To find the biaxial strain in the (001) plane that gives Fe (bcc) a Fermi velocity of 4.427 ×10⁵ m/s within 0.008 ×10⁵ m/s, I ran PBE calculations in PySCF 2.15.1. The crystal structures had been relaxed with LDA before these calculations. We can only run the calculations at -1.6, -0.8, 0, +0.8 and +1.6 %.

I started at −1.6 %, which gives 4.509 ×10⁵ m/s. With the first run at the limit of the range giving a value that was too high, every remaining setting lies on one side of it. Next in line was −0.8 %, which gave 4.503 ×10⁵ m/s. Still short of the target in the right direction. A run at +0.8 %, further on, gives 4.426 ×10⁵ m/s. That is close enough to 4.427 ×10⁵ m/s, so no further runs are needed.